Setting the band gap of NaBiCl4 (single layer) by adjustment of the biaxial strain in its plane

To find the biaxial strain in its plane that brings the band gap of NaBiCl4 (single layer) to 2.775 eV within 0.010 eV, a series of PBEsol+D3 calculations was run in GPAW 26.7.0. Calculations are, however, available only at 0, +1, +2 and +4 %, so the answer must be drawn from these settings alone.

We begin at 0 %, which gives 2.796 eV. +2 % is taken next, because the first run, made at the outermost setting, returned a value that was too high and so left only one direction open. The value at +2 % is 2.702 eV. The results at 0 % and +2 % fall on either side of the target. A run at the intermediate setting +1 % gives 2.748 eV. Thus no available setting reproduces the target of 2.775 eV to within the tolerance. It lies between the values obtained for the adjacent settings 0 % and +1 %. The closer is 0 %, with 2.796 eV, and interpolating in a straight line between the two gives about +0.4 %.

The runs described above are listed in the table below, in the order in which they were carried out.

```
strain (%)	band gap (eV)
0	2.796
2	2.702
1	2.748
```